**Which strain along [1-100] under uniaxial stress brings the volume per atom of Al3Cu2 (P-3m1) to its target value**

We have been determining, by calculation with vdW-DF-cx in SIESTA, which strain along [1-100] under uniaxial stress gives Al3Cu2 (P-3m1) a volume per atom of 15.02 Å³ to within 0.01 Å³. The calculations could only be carried out at 0, +0.8, +1.6 and +2.4 %, so the answer has to be read from these settings.

The search opened with a run at 0 %, which gave 14.91 Å³. Since stretching a crystal usually gives it more volume, and the value found so far was too low, the search shifted to +1.6 %, where the result was 14.99 Å³.

A straight line through the last two runs reaches the target at about +2.20 %. The nearest available setting is +2.4 %, and the run there gave 15.02 Å³. Since this is within the tolerance, the search was complete.